## Searching over the pressure for a wanted density of MnAl2CoPt4 (R-3m)

We look for the pressure at which MnAl2CoPt4 (R-3m) has a density of 13.599 g/cm³. A result within 0.050 g/cm³ of this counts as a match. All runs use PET-OMat-S in UPET. Before we look for an answer, keep in mind that calculations can only be run at a fixed set of settings, namely 0, 5, 10 and 15 GPa.

Our first calculation is at 15 GPa, and the result is 14.615 g/cm³.

At this point the result is too high. Here a basic fact helps us: pressure raises the density. Following it, we choose 10 GPa for the next run and obtain 14.316 g/cm³.

A linear estimate from the last two runs puts the target at about −2.0 GPa. The nearest setting we can use is 0 GPa, which gives 13.617 g/cm³.

This is within the tolerance, so we stop. In total the search needed three runs.